Target in-plane stress of V6AlSb (Pm-3): determination of the biaxial strain in the (111) plane

Calculations with PBE in VASP determine the biaxial strain in the (111) plane at which the in-plane stress of V6AlSb (Pm-3) comes to 1.91 GPa, within 0.50 GPa. Settings other than -3, -1.5, +1.5 and +3 % are not available.

Starting at +3 % gives 4.45 GPa. So far the value is too high, and more stretching needs more tensile stress. This points to +1.5 %, which gives 1.96 GPa. The result is within the tolerance, so the search stops here, after two runs.